This search seeks the pressure for which Ga4Cl7 (R-3m) has an effective electron mass of 0.614 mₑ, with a tolerance of 0.010 mₑ. Each run is an r2SCAN calculation performed in VASP. Within this study, a crystal can be evaluated at 0, 2, 4 and 6 GPa only.

Starting at 6 GPa, one obtains 0.553 mₑ. The first run lay at the limit of the available settings, and its value is too low. Of the settings left, 2 GPa is taken next. The result is 0.635 mₑ.

Since the target falls between the values obtained at 2 GPa and 6 GPa, an intermediate setting, 4 GPa, is chosen next. This yields 0.581 mₑ. The settings 2 GPa and 4 GPa are neighbours, and the target of 0.614 mₑ lies between their results, but neither result is within the tolerance. The closer of the two is 2 GPa, with 0.635 mₑ. A linear interpolation between them reaches the target at about 2.8 GPa.